The task is to bring the density of In4AsP3 (R3m) to 4.90 g/cm³, within 0.01 g/cm³, by changing the biaxial strain in the (0001) plane. Each run is a GFN1-xTB calculation in tblite. Only a fixed set of settings can be used. These are -2, -1, 0, +1 and +2 %.

The first setting is 0 %. It gives 4.83 g/cm³. From physics we know that stretching a crystal usually lowers its density. The current value is too low, so we move to -1 %. The result is 4.89 g/cm³. That is within the tolerance, so the search stops here.